Mean nearest-neighbour distance of TiSi3C4 (P-4m2) and the biaxial strain in the (001) plane required for a given value

Calculations with PET-OMat-S in UPET are carried out at several values of the biaxial strain in the (001) plane until the mean nearest-neighbour distance of TiSi3C4 (P-4m2) lies within 0.002 Å of 1.906 Å. Results can be obtained at -2, -1, 0, +1 and +2 % and at no other setting.

The search begins at 0 %, which gives 1.917 Å. Given that stretching a crystal usually moves its atoms apart, a value that is too high points towards −2 %. The run at that setting gives 1.901 Å. From the last two runs, a linear estimate puts the target at about −1.4 %. At −1 %, the nearest setting to this, the result is 1.909 Å. The target of 1.906 Å lies between the results for −2 % and −1 %, which are neighbouring settings, but neither falls within the tolerance. The closer of the two is −1 %, at 1.909 Å. A linear interpolation between them reaches the target at about −1.4 %.